AuBr (P4_2/ncm): finding the right strain along [100] under uniaxial stress for a target volume per atom

What strain along [100] under uniaxial stress puts the volume per atom of AuBr (P4_2/ncm) at 27.454 Å³? Within 0.008 Å³ is good enough. We try settings one by one with vdW-DF-cx in SIESTA 5.4.2. Runs are possible at -4.5, -3, -1.5 and 0 %. That's the full list.

Start with 0 %. It comes out at 27.537 Å³. The last value was too high. We know stretching a crystal usually gives it more volume. That tells us the side to search. -3 % is next, and it gives 27.459 Å³. That is close enough to 27.454 Å³. The search is done after two runs.